This section describes a search for the strain along [0001] under uniaxial stress that brings the mean nearest-neighbour distance of Na6BiSb (P-6m2) to 3.078 Å, with a tolerance of 0.002 Å. All runs use LDA in SIESTA 5.4.2. Only the settings -1, 0, +1 and +2 % are available for runs.

The initial setting is 0 %, for which the calculation gives 3.065 Å.

Because stretching a crystal usually moves its atoms apart and the current value is too low, +1 % is chosen for the next run. It yields 3.079 Å.

With this result inside the tolerance, the search is complete after two runs.

If the results are interpolated, a value of exactly 3.078 Å corresponds to a setting of about +0.93 %.